For MnFeNi3Pd3 (P-4m2), we seek the biaxial strain in the (001) plane giving a strain normal to the plane of 1.1 %, with a tolerance of 0.1 %, from PBEsol calculations carried out in VASP. Calculations are available only at -1, -0.5, +0.5 and +1 %.

Starting at -0.5 %, we obtain 0.6 %. It is known that a crystal that is stretched in a plane usually gets thinner across it. As the result was too low, the search moved to -1 % and obtained 1.1 %. This value falls within the tolerance, and no further runs are needed.